The aim is to find the pressure that brings the volume per atom of NaInSe2 (R-3m) to 22.8 Å³, to within 0.1 Å³. Calculations use PBEsol in Quantum ESPRESSO. Only the settings 0, 1, 2 and 4 GPa are available for runs.

The first run, at 0 GPa, gives 23.8 Å³. So far the result is too high. Given that pressure lowers the volume per atom, 2 GPa is the natural next step, and it gives 22.8 Å³. That is close enough to the target of 22.8 Å³, and the search stops here.